One at a time, 9 crystals that contain oxygen are calculated with optB88-vdW in CP2K until one shows an effective hole mass of 1.5 mₑ, within 0.1 mₑ. Structural relaxation preceded these calculations and was done with PBE.

Earlier calculations provide the band gap for every candidate, as collected in the following table.

```
candidate  structure  band gap (eV)
ZrHfTi2O8         Pm           2.07
Ba2TiSnO6     P4/mmm           1.99
MgZn5O6         P31m           1.12
Sr3Ti2O7      I4/mmm           1.91
Al2GaInO6         R3           2.88
HfO2          P2_1/c           4.07
ScTaO4        P2_1/c           3.73
ZrTiO4        Pmn2_1           2.10
NaScHf2O6      I-42m           3.12
```

Earlier results for crystals that contain oxygen show that those with a larger band gap mostly have a larger effective hole mass, which guides the choice among these candidates.

1. First comes Al2GaInO6, with an effective hole mass of 1.8 mₑ.
2. Since the result is too high, the next candidate has a smaller band gap. This is ZrTiO4, at 2.10 eV, and it gives 2.0 mₑ.
3. Here the rule of thumb fails: ZrTiO4 moved the result away from the target, and the band gap is clearly not all that counts. The search proceeds. Since the result is too high, the next candidate has a smaller band gap. This is MgZn5O6, at 1.12 eV, and it gives 0.6 mₑ.
4. Taking a straight line through the last two results, a band gap of about 1.75 eV should meet the target. This makes Sr3Ti2O7, at 1.91 eV, the next choice, and it gives 1.4 mₑ.

The crystal thus meets the target within the tolerance, and the search ended.